Calculations with LDA in SIESTA were performed for one candidate at a time, to identify which of 8 crystals that contain aluminium has an effective hole mass of 2.570 mₑ within 0.050 mₑ. Structural relaxation was carried out beforehand with PBE+D3(BJ). Earlier calculations give the following values of the band gap for the candidates.

```
candidate	structure	band gap (eV)
AlAuCl4	C2/m	1.5
Al4TeSe2S	P3m1	0.5
ZnAl2SiO6	P-3m1	0.6
ScAlTeSe2	R3m	0.5
AlAuSe2	Pmn2_1	0.3
Al7GaTe4Se4	R3m	0.5
Al4Se3S	P3m1	1.1
AlGaIn2Se3S	P3m1	0.5
```

The choice of candidates relied on earlier results for crystals that contain aluminium, in which the effective hole mass is mostly larger where the band gap is larger.

1. Starting with ZnAl2SiO6, the effective hole mass comes out as 1.366 mₑ.
2. The value lies below the target. Al4Se3S, whose band gap is larger at 1.1 eV, was calculated next and gives 0.431 mₑ.
3. The result for Al4Se3S moved away from the target, contrary to the rule of thumb, so the band gap alone does not determine the outcome. The search was continued. Since the value falls short of the target, AlAuCl4 was taken next because of its larger band gap of 1.5 eV. The result is 2.555 mₑ.

This crystal is the one sought, and the search ends after three runs.